Tuning the lattice parameter c of WMoSe3S (Pmn2_1) by share of Se replaced by Te

At what share of Se replaced by Te would the lattice parameter c of WMoSe3S (Pmn2_1) reach 5.6593 Å, within 0.0100 Å? Calculations with PBE+D3(BJ) in VASP were used to find out. Only a fixed set of settings was available for the simulations: 0, 33.3, 66.7, 83.3 and 100 %.

The first run, at 33.3 %, gave 5.6899 Å. The first value was too high. Without knowing which way to move, we ran a second calculation at 66.7 %, which gave 5.7555 Å. Moving away from the target prompted a turn to 0 %, giving 5.6183 Å. The target of 5.6593 Å lay between the results for 0 % and 33.3 %, two neighbouring settings, but neither came within the tolerance. The closer of the two was 33.3 %, at 5.6899 Å. A straight line between the two results reached the target at about 19 %.

Each run mentioned above is listed here in the order in which it was done.

| share replaced (%) | c (Å) |
|---|---|
| 33.3 | 5.6899 |
| 66.7 | 5.7555 |
| 0 | 5.6183 |